The aim is to find which of 10 crystals that contain silver has a phonon-limited resistivity at 300 K of 14.15 μΩ cm, within 0.90 μΩ cm. The phonon-limited resistivity at 300 K is calculated for one candidate at a time with r2SCAN in the unnamed code. The table below lists the Drude plasma energy of each candidate as obtained in earlier calculations.

```
candidate     structure  Drude plasma energy (eV)
ScAg          CsCl type                       5.4
Cu3Ag              Cmmm                       8.8
Ag3Pt        Cu3Au type                       7.1
MgScAg2         Heusler                       5.5
Y3Zn2Ag          P4/mmm                       3.7
CuAg3            I4/mmm                       9.0
TiAl2Ag           P-6m2                       3.8
CuAgPt     half-Heusler                       3.4
Ag3Pd            I4/mmm                       7.4
Zr2Ag            I4/mmm                       3.9
```

Among crystals that contain silver, earlier calculations indicate that those with a higher Drude plasma energy generally have a lower phonon-limited resistivity at 300 K, and the selection was made on this basis.

The first candidate is ScAg, with a calculated phonon-limited resistivity at 300 K of 19.20 μΩ cm.

Since the result is too high, MgScAg2 is chosen next for its higher Drude plasma energy of 5.5 eV. Its calculated value is 13.75 μΩ cm.

This crystal is therefore the one sought.